The density of SiGe3 (P3m1) depends on the biaxial strain in the (0001) plane, and the task is to find the setting at which it equals 4.80 g/cm³ within 0.02 g/cm³. All calculations use PW91 in GPAW. The calculations are possible at the settings -4.5, -3, -1.5 and 0 % and at no others.

At −1.5 %, the first run gives a value of 4.58 g/cm³. Stretching a crystal usually lowers its density, as is known from physics. With the current value too low, this fixes the side on which the next setting lies, and −4.5 % was therefore run. Its result was 4.81 g/cm³. This is close enough to the target to end the search, which took two runs in total. If the results are interpolated, the setting for exactly 4.80 g/cm³ comes out at roughly −4.37 %.